The question here is at which biaxial strain in the (0001) plane the density of AlF3 (R-3c) reaches 3.11 g/cm³, within 0.01 g/cm³. Calculations with PBEsol in Quantum ESPRESSO are used to answer it. Calculations are available only at the following settings: 0, +1, +2 and +3 %.

A first calculation at +3 % yields 2.95 g/cm³.

With the result too low, we can rely on a simple physical fact: stretching a crystal usually lowers its density. The setting that this suggests next is +1 %, and it gives 3.06 g/cm³.

Following a straight line through the previous two results leads to about +0.1 %, so the next run is at 0 %. It gives 3.11 g/cm³.

That is close enough to the target of 3.11 g/cm³, and the search stops.